This search examines 11 crystals that contain cobalt for a volume per atom of 18.8 Å³, with a tolerance of 0.3 Å³. Each candidate is calculated individually with r2SCAN, using VASP 6.6.1. The mean atomic mass of each candidate is already known and is listed below.

```
candidate            mean atomic mass (u)
La2In8Co (P4/mmm)                   114.1
TaNbCo6 (Fm-3m)                      78.4
TiTaCo6 (P4/mmm)                     72.8
VCoO4 (Cmmm)                         29.0
Al2CoAg (P4/mmm)                     55.2
CoNiSeS (P3m1)                       57.2
V3GaCo4 (I4/mmm)                     57.3
Co6Pd2Si7Ge (Pm)                     52.2
Al4CoPtRu2 (P4/mmm)                  70.5
In2CoAu4Sn (Pmm2)                   149.4
Ti4CoIr3Sb4 (P-43m)                 109.5
```

Since earlier results for crystals that contain cobalt show a larger volume per atom mostly where the mean atomic mass is higher, the candidates are chosen with this in view. In2CoAu4Sn is calculated first. Its volume per atom is 19.7 Å³. This is too high, so a crystal with a lower mean atomic mass is taken next. The choice is La2In8Co, with a mean atomic mass of 114.1 u, and it gives 24.8 Å³. The value obtained for La2In8Co runs counter to the rule of thumb and lies further from the target. Other influences besides the mean atomic mass are thus at work, and the search goes on. As the result exceeds the target, the next candidate should have a lower mean atomic mass. Al4CoPtRu2, at 70.5 u, is chosen and yields 13.0 Å³. A linear estimate from the last two results places the target near a mean atomic mass of 91.9 u. The nearest remaining candidate is TaNbCo6, with 78.4 u, which yields 11.7 Å³. With TaNbCo6, the result moves in the opposite direction to that suggested by the rule of thumb. The mean atomic mass is clearly not all that counts, and the search continues with the remaining candidates. As the result falls short of the target, the next candidate should have a higher mean atomic mass. Ti4CoIr3Sb4, at 109.5 u, is chosen and yields 18.7 Å³. The search among the crystals is therefore complete, with this crystal meeting the target of 18.8 Å³.